10 films that contain oxygen. Looking for an electron affinity of 4.7 eV (within 0.2 eV). One calculation per candidate, HSE06 in the unnamed code. Note on geometry. Relaxed earlier with LDA, a different method.

Known from earlier runs: the band gap of each candidate. See the table.

<table>
<tr><th>candidate</th><th>crystal structure</th><th>film</th><th>band gap (eV)</th></tr>
<tr><td>TiO2(110)</td><td>C2/m</td><td>10.6 Å</td><td>4.43</td></tr>
<tr><td>CdO(10-10)</td><td>wurtzite</td><td>15.5 Å</td><td>1.17</td></tr>
<tr><td>LaYO3(001)</td><td>C2/m</td><td>17.2 Å</td><td>4.74</td></tr>
<tr><td>CaMoO4(001)</td><td>I4_1/a</td><td>8.3 Å</td><td>4.87</td></tr>
<tr><td>La2YScO6(010)</td><td>Cm</td><td>3.7 Å</td><td>4.25</td></tr>
<tr><td>ScInO3(0001)</td><td>R-3</td><td>9.5 Å</td><td>4.69</td></tr>
<tr><td>Ga2O3(001)</td><td>C2/m</td><td>22.3 Å</td><td>3.02</td></tr>
<tr><td>LuTaO4(010)</td><td>Pc</td><td>5.0 Å</td><td>5.70</td></tr>
<tr><td>ZrTi3O8(010)</td><td>Cmmm</td><td>9.8 Å</td><td>3.13</td></tr>
<tr><td>Sr2HfSnO6(100)</td><td>I4/m</td><td>11.3 Å</td><td>4.44</td></tr>
</table>

Among films that contain oxygen, earlier results link a larger band gap to a smaller electron affinity in most cases. The choice follows this. First candidate: CaMoO4(001). Electron affinity: 3.6 eV. Too low a result points to a smaller band gap, and La2YScO6(010), at 4.25 eV, is calculated next, yielding 1.1 eV. Result for La2YScO6(010) went the wrong way. Band gap alone does not decide it. Continuing. Under target, so smaller band gap next. Candidate Ga2O3(001), band gap 3.02 eV. Result: 4.8 eV. That matches the target of 4.7 eV. This is the crystal we looked for.